This search addresses the pressure at which InP (zinc blende) attains a density of 4.85 g/cm³ (tolerance 0.01 g/cm³), using MACE at the MACE-MPA-0+D3(BJ) level. Calculations were restricted to 0, 1, 2 and 3 GPa.

An initial run at 0 GPa yields 4.66 g/cm³.

The value obtained so far was too low. Since pressure raises the density, the search was moved to 2 GPa, where 4.79 g/cm³ was obtained.

Linear estimation based on the last two runs gives a setting of about 2.9 GPa. The run at 3 GPa, the closest available, results in 4.85 g/cm³.

The tolerance is therefore satisfied, and the search was completed after three runs.